At what biaxial strain in the (001) plane does the in-plane stress of GaInAsP (Cm) reach -3.20 GPa, within 0.30 GPa? Calculations with PET-OMat-S in UPET 0.3.1 are used to answer this. The available settings are limited to -3, -1.5, +1.5 and +3 %.

A first calculation at +3 % gives 2.97 GPa. So far the value is too high. The next setting, -1.5 %, is chosen on the side indicated by the fact that more stretching needs more tensile stress, and it gives -1.62 GPa. The last two runs, joined by a straight line, point to about -3.0 %. At -3 %, the nearest available setting, the result is -3.40 GPa. This run is within the tolerance, and the search concludes after three runs.